To find which of 10 crystals that contain manganese has a Debye temperature of 220 K within 10 K, I calculated the Debye temperature for one candidate at a time with SevenNet-0 in SevenNet 0.13.0. Previous calculations have already provided the mean nearest-neighbour distance of all candidates, as shown here:

<table>
<tr><th>candidate</th><th>structure</th><th>mean nearest-neighbour distance (Å)</th></tr>
<tr><td>Nb2MnCoSb2</td><td>R3m</td><td>2.570</td></tr>
<tr><td>MnNi2Pd3Ge3</td><td>Amm2</td><td>2.489</td></tr>
<tr><td>MnCd2NiS4</td><td>P3m1</td><td>2.374</td></tr>
<tr><td>MgMnS2</td><td>R3m</td><td>2.436</td></tr>
<tr><td>MnFe2Ni3B6</td><td>Amm2</td><td>1.947</td></tr>
<tr><td>MnPbSe2</td><td>I4_1/amd</td><td>2.847</td></tr>
<tr><td>MnFe2Ni</td><td>P3m1</td><td>2.440</td></tr>
<tr><td>Mn3CoB4</td><td>Pm</td><td>1.959</td></tr>
<tr><td>Mn5CoSi6</td><td>Immm</td><td>2.287</td></tr>
<tr><td>MnPt3</td><td>Cu3Au type</td><td>2.782</td></tr>
</table>

Earlier results for crystals that contain manganese show that those with a larger mean nearest-neighbour distance mostly have a lower Debye temperature. That is a useful guide when choosing the next candidate.

1. For Nb2MnCoSb2, the first one tried, the Debye temperature is 255 K.
2. Too high. A larger mean nearest-neighbour distance should help, so MnPt3 is next, with a mean nearest-neighbour distance of 2.782 Å, and it gives 213 K.

So this crystal is the one, found after two runs.